Search over biaxial strain in the (001) plane for HfO2 (Pnma), target maximum zone-centre phonon frequency without LO shift 704.8 cm⁻¹ within 1.0 cm⁻¹, using PBEsol in the unnamed plane-wave code. The settings are limited to -2.4, -1.2, 0, +1.2 and +2.4 %.

Run 1, at 0 %, gives 690.0 cm⁻¹. The result is too low. To find the direction, a run at +2.4 % follows: 680.3 cm⁻¹. A straight line through the last two results points to about -3.7 %. -2.4 % is the nearest setting and gives 704.7 cm⁻¹. That meets the target of 704.8 cm⁻¹ within tolerance after three runs. Search complete.